Target: a defect formation energy of 4.529 eV, within 0.100 eV. The candidates are 14 nitrogen vacancies. We run PET-OMat-S calculations in UPET, one crystal after another.

The maximum shift of a host atom of every candidate is already known from earlier calculations. Here they are.

| candidate | crystal structure | defect | max. shift of a host atom (Å) |
|---|---|---|---|
| Hf3N2 | R-3m | N vacancy, cell of 34 atoms | 0.057 |
| Si3Ge3N8 | Pm | N vacancy (site 3 of 8), cell of 27 atoms | 0.152 |
| Ti5CN4 | C2/m | N vacancy (site 1 of 2), cell of 29 atoms | 0.108 |
| Sc5GaN6 | P-6m2 | N vacancy (site 4 of 4), cell of 35 atoms | 0.034 |
| Cu2NF | P-4m2 | N vacancy, cell of 31 atoms | 0.516 |
| Zr4HfC2N3 | Cm | N vacancy (site 3 of 3), cell of 29 atoms | 0.089 |
| GaIn5N6 | P3m1 | N vacancy (site 6 of 6), cell of 35 atoms | 0.317 |
| Hf5CN4 | I4/m | N vacancy, cell of 29 atoms | 0.062 |
| AlIn2N3 | Cmc2_1 | N vacancy (next to 2 Al and 2 In), cell of 23 atoms | 0.213 |
| Ti3WN4 | P-3m1 | N vacancy (next to 6 Ti), cell of 31 atoms | 0.105 |
| SiGe5N8 | I-4 | N vacancy (next to 3 Ge), cell of 27 atoms | 0.116 |
| WN | WC type | N vacancy, cell of 35 atoms | 0.102 |
| GaAl3N4 | Pm-3m | N vacancy (next to 6 Al), cell of 31 atoms | 0.008 |
| ZrTiCrN3 | P3m1 | N vacancy (next to 3 Ti and 3 Zr), cell of 23 atoms | 0.084 |

Earlier results for nitrogen vacancies show a trend. Those with a larger maximum shift of a host atom mostly have a lower defect formation energy. We use this to guide the choice.

We start with the N vacancy in SiGe5N8. The result is 2.145 eV. This is too low. So we pick a crystal with a smaller maximum shift of a host atom: the N vacancy in Sc5GaN6, at 0.034 Å. It gives 2.014 eV. Against expectation, the N vacancy in Sc5GaN6 lands further from the target. Other factors besides the maximum shift of a host atom play a role. Since the value is too low, we look for a smaller maximum shift of a host atom. The N vacancy in GaAl3N4 has 0.008 Å. It gives 4.529 eV. The result is close enough to the target. So this crystal is the one we wanted.